**Target transverse strain for Si2N2O (Cmc2_1): search over strain along [010] under uniaxial stress**

At which strain along [010] under uniaxial stress does the transverse strain of Si2N2O (Cmc2_1) reach 0.352 %, within 0.040 %? We answer this with PET-OMat-S calculations in UPET 0.3.1. Calculations can be done at -2.4, -1.2, +1.2 and +2.4 % only, which sets the resolution of the answer.

At -1.2 %, the first result is 0.185 %. The current result is too low, and a crystal that is stretched in one direction usually shrinks across it. The search accordingly continues with -2.4 % and obtains 0.362 %.

This is within the tolerance, so the search stops here. Exactly 0.352 % would occur at about -2.33 %, interpolated between the runs.